**Finding the strain along [110] under uniaxial stress that gives ZrPtGe (half-Heusler) a chosen phonon-limited hole mobility at 300 K along the stress**

For ZrPtGe (half-Heusler), the phonon-limited hole mobility at 300 K along the stress depends on strain along [110] under uniaxial stress. Which value gives 376 cm²/(V s), within 20 cm²/(V s)? PBEsol calculations in Quantum ESPRESSO 7.5 decide. The mobility also draws on other calculations: HSE06 bands from VASP, and GGA electron–phonon couplings from Quantum ESPRESSO. For this search, the available settings are -3, -2, -1 and 0 %. Values in between cannot be calculated.

At 0 %, the first run gives 179 cm²/(V s). At the end of the range, the first run gave a value that is too low. That leaves settings on one side only. Next is -1 %, which gives 381 cm²/(V s). Close enough. The target of 376 cm²/(V s) is reached, and the search ends after two runs. For exactly 376 cm²/(V s), interpolation between runs gives about -0.98 %.